The task is to find which of 15 crystals of space group I4/mmm has a longitudinal speed of sound of 6.9 km/s, within 0.1 km/s. The longitudinal speed of sound is calculated for one candidate at a time with PET-OMat-S in UPET.

The mean atomic mass of each candidate, known beforehand, is given in the table below.

```
candidate    mean atomic mass (u)
Hf4CN3                       96.0
Ni2Cu2Ru                     69.1
Ta2Cu3                      110.5
YAl8Ni4                      41.5
Al4Co2AgRu                   54.3
Al2CoCu                      44.1
YGa2Pt2                     123.7
TiMo2                        79.9
Nb4Sn3                      104.0
MgHf4ZnI2N6                  81.5
Al2Ni5Pt                     67.8
Zr2Hf3N5                     78.8
Co5Ni4                       58.8
CrSi2                        36.1
TiW2                        138.5
```

For crystals of space group I4/mmm, previous results indicate that the longitudinal speed of sound is mostly lower when the mean atomic mass is higher. This is used to order the candidates. For Co5Ni4, the first candidate, the calculation gave 5.9 km/s. The value lies below the target. The next calculation was for CrSi2, which has a lower mean atomic mass (36.1 u), and the result was 9.1 km/s. The straight line through the two latest results met the target at a mean atomic mass of about 51.7 u, and Al4Co2AgRu, at 54.3 u, was the nearest candidate left. It gave 6.2 km/s. A linear estimate from the last two results placed the target at a mean atomic mass of about 49.9 u. The nearest candidate left was Al2CoCu (44.1 u), which gave 6.3 km/s. As the value is too low, the search moved to a lower mean atomic mass, choosing YAl8Ni4 (41.5 u). The calculation gave 6.9 km/s. This identifies the crystal in question, and no further candidates were examined.